Locating a wanted band gap among crystals of space group P1

This section searches 11 crystals of space group P1 for one whose band gap is 0.84 eV, within 0.10 eV. Each candidate is calculated in turn with PBE in the unnamed code.

The table below gives the known mean atomic mass of each candidate.

| candidate | mean atomic mass (u) |
|---|---|
| HBr | 40.46 |
| AlIn2N3 | 49.77 |
| Sn2PbS3 | 90.13 |
| Cs | 132.91 |
| Sn | 118.71 |
| YAl3N4 | 28.23 |
| CoSi | 43.51 |
| Be3S5 | 23.42 |
| Ge9Sn5C6 | 65.96 |
| KCl | 37.27 |
| Si3N | 24.57 |

Since earlier results for crystals of space group P1 show that those with a higher mean atomic mass mostly have a smaller band gap, the mean atomic mass of each candidate offered a guide to where its band gap would lie. For the first candidate, KCl, the calculated band gap is 5.05 eV. This is above the target, and Cs is chosen next for its higher mean atomic mass of 132.91 u. It yields 0.00 eV. The last two results, joined by a straight line, point to a mean atomic mass of about 117.00 u. Running Sn (118.71 u), the nearest remaining, gives 0.00 eV. This is below the target, and Sn2PbS3 is chosen next for its lower mean atomic mass of 90.13 u. It yields 0.84 eV. This matches the target of 0.84 eV, so the search stops with this crystal.